# Selection among crystals that contain platinum of a crystal with a prescribed density of states near the Fermi level

The aim is to identify, among 10 crystals that contain platinum, one with a density of states near the Fermi level of 1.5 states/eV per atom within 0.1 states/eV per atom. The candidates are calculated one after the other with r2SCAN+D3(BJ)-ATM in the unnamed code. The table below lists the volume per atom of the candidates, as obtained in earlier calculations.

```
candidate  structure  volume per atom (Å³)
Au2Pt           Immm                  16.6
PdPt2         I4/mmm                  15.0
Al3Pt2         P-3m1                  15.8
MgNbPt2       P4/mmm                  15.7
PtRh2           Immm                  14.2
PdPt          P4/mmm                  15.0
MgTaPt2       P4/mmm                  15.7
PtTeSe          P3m1                  22.8
MgTiPt2       P4/mmm                  15.3
PtRu2           Immm                  14.0
```

For crystals that contain platinum, a larger volume per atom has mostly been found to go with a lower density of states near the Fermi level in earlier results, and the choice of the next candidate is guided accordingly.

A value of 0.4 states/eV per atom results for MgNbPt2, the first candidate. A crystal with a smaller volume per atom is needed because the last value is too low. The choice falls on PtRh2 (volume per atom 14.2 Å³), which gives 1.5 states/eV per atom. This crystal is therefore the one that was sought, and the search ends.